## Finding the biaxial strain in the (001) plane that gives NbSi2 (Cmcm) the right mean nearest-neighbour distance

At what biaxial strain in the (001) plane does NbSi2 (Cmcm) arrive at a mean nearest-neighbour distance of 2.5246 Å, give or take 0.0010 Å? The search below answers this with r2SCAN calculations in the unnamed code. Because runs can only be performed at -1.2, 0, +1.2 and +2.4 %, the question comes down to choosing among these settings.

The search begins at 0 %, where the result is 2.5163 Å.

It is known that stretching a crystal usually moves its atoms apart. Since the value found so far is too low, the search shifts accordingly to +1.2 %, where the result is 2.5242 Å.

That is within the tolerance, so the search ends there, after two runs.